Tuning the in-plane stress of Hf4TiC5 (Immm) through the biaxial strain in the (100) plane

Calculations with r2SCAN in VASP 6.6.1 are used to find the biaxial strain in the (100) plane at which the in-plane stress of Hf4TiC5 (Immm) comes to 4.5 GPa, within 0.9 GPa. The available runs cover -1.6, -0.8, +0.8 and +1.6 % and nothing in between.

A first run at +1.6 % returns 8.8 GPa. The value so far is too high. Since more stretching needs more tensile stress, the next setting to try is -0.8 %, which gives -4.8 GPa. The last two results, joined by a straight line, suggest about +0.84 %. At +0.8 %, the nearest setting on offer, the value is 4.5 GPa. This result falls inside the tolerance, and the search stops here.